# Screening crystals of space group I4/m for a target maximum zone-centre phonon frequency without LO shift

The aim is to identify, among 10 crystals of space group I4/m, a crystal whose maximum zone-centre phonon frequency without LO shift is 564.19 cm⁻¹ within 10.00 cm⁻¹. Candidates are calculated sequentially with PET-MAD-S 1.6, using UPET.

The table below lists the mean nearest-neighbour distance of each candidate, taken from earlier calculations.

| candidate | mean nearest-neighbour distance (Å) |
|---|---|
| Sc5GeTe4 | 2.779 |
| YSc4N5 | 2.213 |
| CdSn4Se5 | 2.872 |
| Sc4InN5 | 2.215 |
| TaNb4N5 | 2.159 |
| CuWPb2Se6 | 2.608 |
| CuWPb2S6 | 2.483 |
| MgZn2WO6 | 1.954 |
| Sc4GaN5 | 2.196 |
| Sc4AlN5 | 2.139 |

Among crystals of space group I4/m, a larger mean nearest-neighbour distance has in earlier results mostly gone with a lower maximum zone-centre phonon frequency without LO shift, and the choice is made accordingly.

1. CdSn4Se5 is calculated first. Its maximum zone-centre phonon frequency without LO shift is 141.90 cm⁻¹.
2. The result is too low. The next candidate therefore has a smaller mean nearest-neighbour distance: Sc4InN5, at 2.215 Å, which gives 547.71 cm⁻¹.
3. A straight line through the last two results places the target at a mean nearest-neighbour distance of about 2.188 Å. Of the remaining candidates, Sc4GaN5 comes closest, at 2.196 Å, and gives 575.98 cm⁻¹.
4. The result is too high. The next candidate therefore has a larger mean nearest-neighbour distance: YSc4N5, at 2.213 Å, which gives 566.52 cm⁻¹.

The result agrees with the target of 564.19 cm⁻¹ within the tolerance, and this crystal is therefore the one that was sought.